**Target longitudinal speed of sound for Si2GeSn (P31m): search over share of Ge replaced by C**

This search targets a longitudinal speed of sound of 6.17 km/s, within 0.07 km/s, for Si2GeSn (P31m), varying the share of Ge replaced by C. All runs use PET-MAD-S 1.6 in UPET. Calculations are available only at the following settings: 0, 33.3, 66.7 and 100 %.

A first calculation at 0 % gives 5.34 km/s.

The first run used the extreme setting at one end of the available range, and its value was already too low. Only settings on one side of it could therefore raise the value, and the next run used 66.7 %, which gave 6.19 km/s.

This lies within the tolerance of the target value, and the search ends here.